Finding the right share of Te replaced by Se for a chosen lattice parameter c in AgInTe2 (I-42d)

We look for the share of Te replaced by Se that gives AgInTe2 (I-42d) a lattice parameter c of 12.663 Å, within 0.050 Å. Each run is a PET-MAD-S 1.6+D3(BJ) calculation in UPET. Runs were possible at a fixed set of settings only. These were 0, 25, 50, 75 and 100 %.

At 100 %, the calculation gives 11.706 Å.

With 75 %, the value is 11.975 Å. This setting comes next because the first run, at one end of the range, gave a value that was too low. Only one side was left to try.

A linear estimate puts the target at roughly 11 %. We try 0 %, the nearest setting, and get 12.671 Å.

This is close enough to the target of 12.663 Å. The search stops after three runs.